We vary the strain along [0001] under uniaxial stress for Zn4CdS5 (R3m). The goal is a mean nearest-neighbour distance of 2.3430 Å, within 0.0010 Å. The calculations use PBEsol in VASP. Only a fixed set of settings is available. These are -1, 0, +1 and +2 %.

A first run at 0 % gives 2.3354 Å.

The last result was too low. The next step follows from the fact that stretching a crystal usually moves its atoms apart. We therefore try +1 %. The run gives 2.3430 Å.

The result agrees with 2.3430 Å within the tolerance. The search ends after two runs.